Setting the mean nearest-neighbour distance of ScN (rock salt) by adjusting the pressure

At which pressure does the mean nearest-neighbour distance of ScN (rock salt) reach 2.2139 Å, within 0.0010 Å? Calculations with LDA in VASP 6.6.1 answer this. Only the settings 0, 2, 4 and 6 GPa are available for the runs, so the answer has to be one of these.

At 4 GPa, the first calculation gives 2.2050 Å. It is known that pressure usually brings the atoms closer together. Since the value so far is too low, this points the search toward 0 GPa, and that setting gives 2.2175 Å. A linear estimate based on the last two runs gives about 1.2 GPa. Running at the nearest setting, 2 GPa, yields 2.2111 Å. No setting meets the target. The target of 2.2139 Å falls between the results for 0 GPa and 2 GPa, two neighbouring settings, yet both miss it by more than the tolerance. The nearest result comes from 2 GPa, at 2.2111 Å, and a straight line between the two gives roughly 1.1 GPa.